The task is to find, among 10 crystals that contain tin, one with a band gap of 1.60 eV, give or take 0.10 eV. Each candidate is calculated in turn with r2SCAN in VASP. A separate method, PBE, was used to relax the structures first. We already know the mean atomic mass of all candidates. Here it is:

| candidate | mean atomic mass (u) |
|---|---|
| Si5Ge5Sn2C2 (R3m) | 54.6 |
| Mg2ZnCdSn4O12 (Pm) | 44.7 |
| Mn3Sn (P6_3/mmc) | 70.9 |
| Y2GaSn2As (Amm2) | 93.3 |
| SnO2 (R32) | 50.2 |
| ZrSnPb2O6 (Pmm2) | 72.0 |
| Ba2TiSnO6 (Fm-3m) | 53.7 |
| Sn3SeS2 (P-3m1) | 83.2 |
| Ti3SnPb2O9 (P4/mmm) | 54.7 |
| Sr2SnPbO6 (P4/mmm) | 59.7 |

Among crystals that contain tin, a higher mean atomic mass usually goes with a smaller band gap. The search uses this as a guide. We start with Mg2ZnCdSn4O12. The calculation gives 1.93 eV. The result is too high. The next pick is SnO2, with a higher mean atomic mass of 50.2 u. It returns 2.60 eV. With SnO2, the value went the wrong way. The mean atomic mass clearly does not tell the whole story. We continue. A crystal with a higher mean atomic mass was required, since the result was too high. For Sr2SnPbO6, with 59.7 u, the calculation yielded 0.00 eV. Drawing a straight line through the last two results suggests a mean atomic mass of about 53.9 u. Next is Ba2TiSnO6, which comes nearest with 53.7 u. It returns 3.01 eV. By a linear estimate, the target sits at a mean atomic mass of about 56.5 u. The best match left is Ti3SnPb2O9, whose mean atomic mass is 54.7 u. The calculation gives 1.62 eV. The result falls within the tolerance. This is the crystal the search set out to find.